### Finding a crystal with a given formation energy among crystals that contain zirconium

Here it is shown how one of 12 crystals that contain zirconium can be found with a formation energy within 0.050 eV/atom of -0.426 eV/atom. Each calculation is made with PBE+D3(BJ) in VASP 6.6.1 and covers a single candidate.

The table below gives the mean nearest-neighbour distance for each candidate, as obtained in earlier calculations.

| candidate | mean nearest-neighbour distance (Å) |
|---|---|
| ZrHfBr4Cl4 (P2) | 2.4652 |
| ZrTiTe2N (R3m) | 2.4750 |
| ZrTaW2Se6S2 (Pm) | 2.5098 |
| ZrHf3TeSe7 (Cm) | 2.6752 |
| ZrWTe4 (P2_1/m) | 2.8096 |
| ZrF4 (Ccce) | 2.1256 |
| ZrPt3Se8 (C2/m) | 2.5498 |
| ZrHfSe2S2 (P-3m1) | 2.6111 |
| ZrSnCl8 (P2) | 2.3985 |
| ZrPbSe4 (P-3m1) | 2.7752 |
| ZrSb2H2O6 (P-3m1) | 1.8338 |
| ZrSnS4 (P3m1) | 2.5688 |

In earlier results for crystals that contain zirconium, crystals with a larger mean nearest-neighbour distance mostly showed a higher formation energy. Candidates are therefore picked with this trend in mind.

First, ZrTiTe2N is calculated, and a value of -1.103 eV/atom is found. A larger mean nearest-neighbour distance should bring the value up, so ZrHfSe2S2 is chosen, with 2.6111 Å. Its result is -1.510 eV/atom. For ZrHfSe2S2, the result moved away from the target rather than towards it. It can be seen that mean nearest-neighbour distance is not the only thing that matters. The search is therefore carried on. A larger mean nearest-neighbour distance should bring the value up, so ZrWTe4 is chosen, with 2.8096 Å. Its result is -0.426 eV/atom. With this crystal the target is reached, so no further candidates need to be calculated.